Goal of this workflow: a volume per atom of 10.647 Å³ (within 0.009 Å³) for YAlGaInO6 (R3), reached by adjusting the biaxial strain in the (0001) plane. Each run is an r2SCAN+D3(BJ)-ATM calculation in the unnamed code. Calculations are possible at -0.5, 0, +0.5 and +1 %, and at no other settings.

The first run, at 0 %, gives 10.581 Å³. So far the value is too low, and stretching a crystal usually gives it more volume. That points to +0.5 % as the next setting, and it gives 10.646 Å³. Since the value is within the tolerance, the workflow stops at this point.